Our aim is a volume per atom of 11.40 Å³ for ScN (rock salt), within 0.03 Å³, by choosing the biaxial strain in the (001) plane. We find the right setting through WC calculations done with SIESTA 5.4.2. The settings open to us are limited to 0, +1.2, +2.4 and +3.6 %, so only these can be considered.

A first run at +3.6 % gives a value of 11.83 Å³. The result is too high. Physics helps with the next choice here: stretching a crystal usually gives it more volume. Following this, we move to +2.4 %, which gives 11.62 Å³. By a linear estimate through the last two runs, the target lies near +1.1 %. The run at +1.2 %, the nearest available setting, gives 11.41 Å³. This value is close enough to the target, so the search is finished.